We look for a band gap of 3.06 eV, within 0.10 eV, among 10 crystals that contain nitrogen. Each candidate is calculated separately. The method is PBE, the program GPAW. The atomic positions and cells had been relaxed with LDA before these runs.

Each candidate's mean atomic mass is known in advance. It is listed below.

```
candidate,structure,mean atomic mass (u)
GaAlN2,Pmn2_1,31.18
Cu2IN,I-4m2,67.00
Ta3CN2,R32,97.15
ZrN,rock salt,52.62
Y2AlGa2InN6,P1,45.26
TiSiN2O,Cc,23.99
ScGaIn4N6,P3m1,54.83
ZrNbN2,P4/mmm,53.04
BN,wurtzite,12.41
TaNbN2,P2/m,75.47
```

Earlier results hold a useful hint for crystals that contain nitrogen. Those with a higher mean atomic mass tend to have a smaller band gap. So the mean atomic mass guides the search.

First we calculate Y2AlGa2InN6. Its band gap is 2.39 eV. This is too low. So we pick a crystal with a lower mean atomic mass: GaAlN2, with 31.18 u. It gives 3.03 eV. This is the crystal we want. It took two runs to find it.